Al4SbAs3 (Cm): biaxial strain in the (010) plane required for a given minimum direct gap

We look for the biaxial strain in the (010) plane at which Al4SbAs3 (Cm) has a minimum direct gap of 0.97 eV, within 0.04 eV. The runs use LDA in CP2K. Only the following settings are available for calculation: 0, +1.5, +3 and +4.5 %.

A first calculation at 0 % returns 1.20 eV.

The first run lies at a limit of the range, and its result is too high. Only one direction is left. The run at +3 % gives 0.73 eV.

A straight line through the last two runs reaches the target at about +1.5 %. The nearest available setting is +1.5 %, which gives 0.98 eV.

The result lies within the tolerance, and the search stops here, after three runs.